Aim of this experiment: find the biaxial strain in the (001) plane that brings the density of InAg2IN2 (I-4m2) to 7.72 g/cm³ (tolerance 0.01 g/cm³). Method: PBEsol, as implemented in Quantum ESPRESSO 7.5. Each run must use one of the settings 0, +0.5, +1 and +1.5 %. Other settings are not available.

The first run, at 0 %, gives 7.80 g/cm³.
Known from physics: stretching a crystal usually lowers its density. With the current value too high, the search moves to +1 % and obtains 7.72 g/cm³.
Since this value is within the tolerance, we stop here, after two runs.